This section looks for a crystal among 11 crystals that contain gallium whose band gap is 2.0 eV, within 0.1 eV. Candidates are calculated one after another with G0W0@PBEsol in VASP 6.6.1. All structures were first relaxed with r2SCAN, and these relaxed structures were used here.

The mean atomic mass is already known for every candidate and is listed below.

```
candidate           mean atomic mass (u)
GaAs (zinc blende)                  72.3
AlGaIn2P4 (Cm)                      56.3
YGa3Cu4O8 (C2/m)                    42.5
Y3GaCu4O8 (C2/m)                    44.9
Sc5GaN6 (P-6m2)                     31.5
AlGaIn2As4 (Cm)                     78.3
Al3GaSbAs3 (R3m)                    62.1
AlGa2P3 (Cc)                        43.2
Cs2AlGaS4 (C2)                      61.3
Al3GaSb4 (P-43m)                    79.7
Al3GaP4 (Pm)                        34.3
```

Earlier results for crystals that contain gallium show that those with a higher mean atomic mass mostly have a smaller band gap. This guides the choice of candidates. The search begins with Al3GaSbAs3, which gives 1.1 eV. Too low. The search turns to AlGa2P3, whose mean atomic mass of 43.2 u is lower, and finds 2.2 eV. Drawing a straight line through the last two points, the target lies near a mean atomic mass of 46.6 u. The closest candidate left is Y3GaCu4O8, at 44.9 u, with a result of 2.5 eV. The result for Y3GaCu4O8 moved away from the target, against the rule of thumb, so mean atomic mass is not all that counts. The search goes on. Since the value is above the target, a candidate with a higher mean atomic mass is chosen: AlGaIn2P4, at 56.3 u. Its result is 1.9 eV. This is the crystal that was looked for, so the search ends here.